## Identifying a crystal with a set band gap among crystals of three elements

One at a time, 13 crystals of three elements are calculated with PBE in CP2K 2026.2 until one gives a band gap of 3.2 eV within 0.1 eV. All structures had previously been relaxed at the r2SCAN level.

Below, the candidates are listed with their known mean atomic mass.

| candidate | mean atomic mass (u) |
|---|---|
| CaMg3Te8 (R-3) | 94.5 |
| Y2Zr2O7 (Fd-3m) | 42.9 |
| Y2Mg3As4 (P-43m) | 61.2 |
| K3NbO8 (I-42m) | 28.2 |
| TaNb5C6 (P-62m) | 59.8 |
| ZrTiSi4 (Amm2) | 41.9 |
| CaMg2Sb2 (P-3m1) | 66.4 |
| InCuPd2 (P-6m2) | 97.8 |
| MgTiO3 (R-3) | 24.0 |
| TaNb3P4 (C2) | 72.9 |
| GeSn2N4 (P2_1/m) | 52.3 |
| MgZnO2 (Cm) | 30.4 |
| Zn3Ga2Ag3 (Pmm2) | 82.4 |

Among crystals of three elements, a higher mean atomic mass has mostly gone with a smaller band gap in earlier results. The choice of candidates follows this trend.

The first candidate, MgZnO2, gives a band gap of 1.8 eV. A lower mean atomic mass is needed, and MgTiO3 (24.0 u) is calculated next, returning 3.6 eV. A straight line through the last two results puts the target at a mean atomic mass of about 25.4 u. Closest among those left is K3NbO8 (28.2 u), which gives 2.9 eV. The search concluded without a match. Based on the results obtained and the rule guiding the selection, the desired crystal should have a mean atomic mass between 24.0 u and 28.2 u, yet none of the remaining untried candidates falls within this range. The closest computed value, 2.9 eV, was found for K3NbO8.